The pressure is adjusted until the minimum direct gap of Al5AgS8 (F-43m) lies within 0.01 eV of 1.64 eV. Each run uses PBE+D3(BJ) as implemented in VASP 6.6.1. The available runs cover the settings 0, 3, 6, 9 and 12 GPa. No other setting can be run.

At 0 GPa, the result is 1.48 eV.

The first run was made at an extreme setting. Its result was too low. This left only the settings on one side as candidates. The next choice was 3 GPa, which gave 1.57 eV.

Following a straight line through the two latest results, the target should lie near 5.3 GPa. The run is made at 6 GPa and yields 1.64 eV.

This result lies within the tolerance, so the search ends here.